We looked for the biaxial strain in the (0001) plane at which TiTaC2 (R-3m) has a strain normal to the plane of 0.837 %, to within 0.200 %, using PBEsol in VASP. Runs were only possible at -3, -1.5, +1.5 and +3 %.

The search began at +1.5 %. The result was −0.922 %.

Because a crystal that is stretched in a plane usually gets thinner across it and the last result was too low, the next setting followed directly: −3 %. Its run gave 1.964 %.

Drawing a straight line through the last two results put the target near −1.2 %. The closest setting we could use was −1.5 %. It gave 0.957 %.

With that, the target was met and the search was closed.